The aim was a mean nearest-neighbour distance of 2.219 Å for Si7Sn2C (Cm), within 0.002 Å, by adjusting the biaxial strain in the (001) plane. All runs were r2SCAN calculations in VASP. We can run at -2.4, -1.2, 0, +1.2 and +2.4 %, but not at anything in between or beyond those.

A first calculation at 0 % came out at 2.236 Å. Because stretching a crystal usually moves its atoms apart, a value that is too high tells you which side of the range to search. I therefore went to -2.4 % and got 2.214 Å.

The target lies between the results at -2.4 % and 0 %, so the next run was at -1.2 %, in between. It gave 2.226 Å. So the search ends without a match. The target, 2.219 Å, falls between the results for the neighbouring settings -2.4 % and -1.2 %, and neither is within the tolerance. The closest result is 2.214 Å, for -2.4 %. On a straight line between the two, the target would be met at about -1.9 %.

All the runs are set out below in chronological order.

| strain (%) | mean nearest-neighbour distance (Å) |
|---|---|
| 0 | 2.236 |
| -2.4 | 2.214 |
| -1.2 | 2.226 |